The task is to find the number of layers that brings the band gap of CdI2 (P-3m1) to 3.314 eV within 0.010 eV. I use HSE06+D3(BJ) in VASP for each run. Before these calculations, I relaxed the crystal structures with PBE+D3(BJ). Runs are only possible at 1, 2, 3 and 4 layers.

My first calculation is at 4 layers, and the result is 3.160 eV. Starting from the extreme setting gave a value that is too low, so I move inward to 3 layers. The result is 3.181 eV.

Since the last step helped but did not reach the target, I go further, to 2 layers. The result is 3.307 eV. The result lies within the tolerance, and I end the search.